# Tuning the film height of WSeS (single layer) by biaxial strain in its plane

Calculations with r2SCAN+SOC in VASP are used to find the biaxial strain in its plane that brings the film height of WSeS (single layer) to 3.27 Å, within 0.01 Å. Calculations can be done at -2, -1, 0, +1 and +2 % and at no other setting.

At +2 %, the first run gives 3.17 Å. A value that is too low at the outermost setting leaves a single direction open. The search therefore continues with +1 % and obtains 3.20 Å. A straight line through the last two runs reaches the target at about -1.3 %. The nearest setting available is -1 %, which gives 3.24 Å. By a linear estimate from the last two runs, the target lies at about -2.5 %. The next run is at -2 %, the nearest available setting, and gives 3.27 Å. With this value the target of 3.27 Å is met, and no further run is needed.